The aim of this search is to find the biaxial strain in the (0001) plane at which the minimum direct gap of NaLiS2 (P3m1) reaches 2.297 eV, within 0.009 eV. Each run is an HSE06@PBE calculation in GPAW. The crystal structures used here were relaxed beforehand with PBEsol. Calculations are possible at -1.5, -0.75, 0, +0.75 and +1.5 %. Settings in between these values are not covered.

A first run is made at -0.75 %. It gives 2.207 eV. The value so far is too low, but one run gives no direction. A second run at +0.75 % gives 2.301 eV. This value matches 2.297 eV within the tolerance, which ends the search.